### Selection of a crystal from crystals of three elements by its effective electron mass

For 8 crystals of three elements, the aim is to find one with an effective electron mass of 0.45 mₑ (tolerance 0.01 mₑ). The effective electron mass was obtained one candidate at a time, using RPBE in GPAW. The crystal structures had been relaxed beforehand with PBE+D3(BJ), a different method from the one used here. Values of minimum direct gap known from earlier calculations are listed below for each candidate:

```
candidate  structure  minimum direct gap (eV)
CdHgBr4         C2/m                    2.260
WSeS             R3m                    1.810
CdHgI4          C2/m                    1.400
ZrSn2S6        P-3m1                    1.533
HfSn2S6        P-3m1                    1.660
PtSn2S6        P-3m1                    1.542
CdHgCl4         C2/m                    2.786
MoTeSe         P-3m1                    1.264
```

For crystals of three elements, earlier results show that a larger minimum direct gap mostly goes with a smaller effective electron mass. This was used to guide the choice. ZrSn2S6 was calculated first and gives 0.66 mₑ. As the result is above the target, CdHgCl4 was chosen next for its larger minimum direct gap (2.786 eV). This gives 0.45 mₑ. The search therefore stops here, since this is the crystal that was sought.